We have 10 crystals of space group C2 and want one with a band gap of 0.44 eV, allowing 0.07 eV. Calculations with PBEsol in VASP are made for one candidate at a time. Below is the mean nearest-neighbour distance of each candidate, taken from earlier calculations.

```
candidate     mean nearest-neighbour distance (Å)
HfCdSi2O7                                    1.72
ZnCuAgSnSe4                                  2.45
CuAgHgSnTe4                                  2.64
Nb2ZnCdSe7                                   2.42
Sc2B3N5                                      1.61
KCrSb2S7                                     2.45
In3Cu5O4                                     1.94
Si4Ge                                        2.36
MgZn5Al4N8                                   1.92
Ti2TaVSi6Ge2                                 2.52
```

A useful guide comes from earlier results for crystals of space group C2. Those with a larger mean nearest-neighbour distance mostly have a smaller band gap, so we pick candidates with this in mind. The first candidate is Nb2ZnCdSe7, and its band gap comes out as 0.33 eV. Too low, then, and so the next candidate should have a smaller mean nearest-neighbour distance. We take Si4Ge (2.36 Å) and find 0.43 eV. The search is finished, since this crystal comes close enough to 0.44 eV. It took two runs.